Biaxial strain in the (001) plane needed to reach a target minimum direct gap in LaYAl2O6 (Imm2)

The task is to find the biaxial strain in the (001) plane at which LaYAl2O6 (Imm2) has a minimum direct gap of 4.219 eV, to within 0.005 eV. The calculations use PBE in VASP 6.6.1. For this question, results exist at 0, +0.5, +1 and +1.5 % only.

We begin at +1 %, where the calculation gives 4.249 eV. This is too high, and with only one run it is not yet clear which way to go. A second run is therefore made at +0.5 %, giving 4.216 eV. This is close enough to 4.219 eV to stop, after two runs in total.